## The search for a specified work function among sheets that contain molybdenum

The task is to find, among 12 sheets that contain molybdenum, a crystal whose work function is 5.898 eV, with a tolerance of 0.060 eV. Each candidate is calculated in turn using LDA in GPAW 26.7.0.

Each candidate's mean nearest-neighbour distance, known from earlier work of this kind, is given in the table that follows.

```
candidate  mean nearest-neighbour distance (Å)
MoS2                                     2.375
MoSeS                                    2.419
NbWMoS6                                  2.384
NbMoS4                                   2.394
MoSnS4                                   2.413
ReMoS4                                   2.362
TaMoSe4                                  2.525
ReMoTe4                                  2.657
VWMoS6                                   2.346
ReMoSe4                                  2.484
TaWMoS6                                  2.386
MoSe2                                    2.498
```

Earlier results for sheets that contain molybdenum show that those with a larger mean nearest-neighbour distance mostly have a smaller work function. This guides the choice of the next candidate.

1. We start with TaWMoS6. Its work function is 5.987 eV.
2. The result is above the target. We therefore move to a larger mean nearest-neighbour distance and take NbMoS4 (2.394 Å), which gives 6.223 eV.
3. The result for NbMoS4 moved away from the target, against the rule of thumb, so mean nearest-neighbour distance is not all that counts. The search goes on. As the result lies above the target, the next choice is MoSeS, with a larger mean nearest-neighbour distance of 2.419 Å. It gives 5.513 eV.
4. Assuming a straight line through the last two results gives an estimated mean nearest-neighbour distance of 2.405 Å. Of the candidates still open, MoSnS4, with 2.413 Å, is closest. It gives 5.896 eV.

This is the crystal that was sought, so the search stops after four runs.